Calculations with PET-OMat-S in UPET are used to find the thickness of a film with (001) faces that brings the mean nearest-neighbour distance of ScN (rock salt) to 2.2052 Å within 0.0010 Å. Calculations are available only at the following settings: 6.8, 11.3, 15.8 and 20.3 Å.

The search begins at 6.8 Å, which gives 2.1986 Å.

The opening run was placed at the end of the range and returned a value below the target. This leaves candidate settings on one side only. The run at 15.8 Å follows and yields 2.2193 Å.

The target falls between the runs at 6.8 Å and 15.8 Å. The next run is therefore placed at 11.3 Å and gives 2.2054 Å.

This satisfies the tolerance, and the search is concluded.